**Screening of silver-doped crystals for a chosen substitution energy**

Using VASP with PBEsol, the substitution energy was computed candidate by candidate to find which of 10 silver-doped crystals comes to 1.577 eV within 0.060 eV.

Earlier calculations provide the change in volume per atom of each candidate, as given in the table below.

```
candidate   crystal structure                      defect  change in volume (%)
CsCdBr3              P6_3/mmc  Ag-doped, cell of 30 atoms                -0.240
Mg3Sb2                  P-3m1  Ag-doped, cell of 30 atoms                -0.927
In2Au2SnSb               Pmm2  Ag-doped, cell of 24 atoms                -1.441
ZnPd6Pb                P4/mmm  Ag-doped, cell of 32 atoms                -1.288
La4Pb3                  I-43d  Ag-doped, cell of 28 atoms                -1.151
Ti3In                P6_3/mmc  Ag-doped, cell of 24 atoms                -0.874
SiGeO4                 C222_1  Ag-doped, cell of 24 atoms                 4.521
CdHg5Te6                   P1  Ag-doped, cell of 24 atoms                -1.635
CdTe              zinc blende  Ag-doped, cell of 32 atoms                -0.930
Al2CdSO3                 R-3m  Ag-doped, cell of 28 atoms                -0.603
```

For silver-doped crystals, earlier results indicate that the substitution energy is mostly higher where the change in volume per atom is larger. This relation was used to choose candidates. The first candidate is Ag-doped Mg3Sb2, with a calculated substitution energy of 0.925 eV. Since the value is below the target, the next choice is Ag-doped Al2CdSO3, whose change in volume per atom is larger at -0.603 %. The result is 2.041 eV. As the value is above the target, Ag-doped Ti3In is chosen next for its smaller change in volume per atom of -0.874 %, and it gives 1.166 eV. No crystal meeting the criterion was found. Taken together, the computed results and the search rule place the required change in volume per atom between -0.874 % and -0.603 %, and none of the candidates not yet computed lies in this window. The nearest value obtained was 1.166 eV, for Ag-doped Ti3In.